The goal is a maximum zone-centre phonon frequency without LO shift of 356.5 cm⁻¹ for MoSe2 (single layer), within 0.5 cm⁻¹. The setting varied is the biaxial strain in its plane. Calculations use PBEsol in Quantum ESPRESSO. Only the settings -2, -1, 0, +1 and +2 % are available for runs.

Run one uses −2 %. It yields 360.6 cm⁻¹. The first run used the setting at one end of the range, and its value is too high. Only settings on one side of it remain. The next run uses −1 %. It gives 358.6 cm⁻¹. A linear estimate from the last two runs puts the target near +0.1 %. The closest setting that can be used is 0 %. It gives 356.2 cm⁻¹. This value lies within the tolerance. The search is complete after three runs.